Calculations with r2SCAN in VASP 6.6.1, done one candidate at a time, are used to find which of 10 crystals of space group P4mm that contain oxygen has a minimum direct gap of 2.09 eV within 0.09 eV. The mean atomic mass of each candidate is already known:

```
candidate  mean atomic mass (u)
CaSnO3                     41.4
CaZrO3                     35.9
SnPbO3                     74.8
NaSn2BiO6                  56.5
AgBiO2                     87.2
SrZrO3                     45.4
MgZrO3                     32.7
BaCaTi2O6                  36.9
K2TaNbO6                   44.8
MgCdPb2O4                  76.9
```

Within crystals of space group P4mm that contain oxygen, earlier results link a higher mean atomic mass to a smaller minimum direct gap in most cases, which guides the choice of candidates.

For SrZrO3, the first candidate, the calculation gives 4.23 eV. Too high a value calls for a higher mean atomic mass. The candidate AgBiO2, with 87.2 u, is calculated next and gives 0.96 eV. The last two points, taken on a straight line, suggest a mean atomic mass of about 72.8 u. The best remaining match is SnPbO3, with 74.8 u, and its result is 2.98 eV. Joining the two latest results by a straight line points to a mean atomic mass of roughly 80.3 u. MgCdPb2O4, with 76.9 u, is nearest among those left and yields 2.10 eV. This crystal matches the target of 2.09 eV and is the one that was looked for. The search ends after four runs.